A crystal with the wanted mean nearest-neighbour distance among crystals that contain carbon

This entry follows a search through 11 crystals that contain carbon for a mean nearest-neighbour distance of 2.3034 Å, within 0.0200 Å. Each candidate is calculated in turn with PET-OMAD-S, using UPET 0.3.1. For each candidate, the mean atomic mass is already available:

```
candidate             mean atomic mass (u)
Ta2Nb2TeC2S (Pmn2_1)                 91.42
TaSi3SnC3 (Pmm2)                     52.49
TiTaWC3 (P3m1)                       74.78
Mo2C (CdI2 type)                     67.97
ZrHf2C3 (I4/mmm)                     80.71
SrB2C2 (I4/mcm)                      26.65
ZnCN2 (I-42d)                        26.35
TaNb5CN5 (P3m1)                      60.63
TaNb3C4 (Cmmm)                       63.46
Si2GeC (P3m1)                        35.20
TaNb3C4 (P-6m2)                      63.46
```

Since earlier results for crystals that contain carbon show a higher mean atomic mass mostly going with a larger mean nearest-neighbour distance, the search follows that pattern when choosing candidates.

A first calculation for Si2GeC gives a mean nearest-neighbour distance of 2.0593 Å.

That is too low, so next comes a crystal with a higher mean atomic mass: TaSi3SnC3, at 52.49 u. It gives 2.0122 Å.

With TaSi3SnC3, the result moved away from the target instead of toward it. The mean atomic mass isn't all that counts, so we go on with the search. Since that is too low, we pick TiTaWC3, whose mean atomic mass is higher at 74.78 u. Its result is 2.1704 Å.

The result is below the target, so the next candidate should have a higher mean atomic mass. ZrHf2C3, with 80.71 u, comes out at 2.3027 Å.

That matches the target of 2.3034 Å, so the search ends here.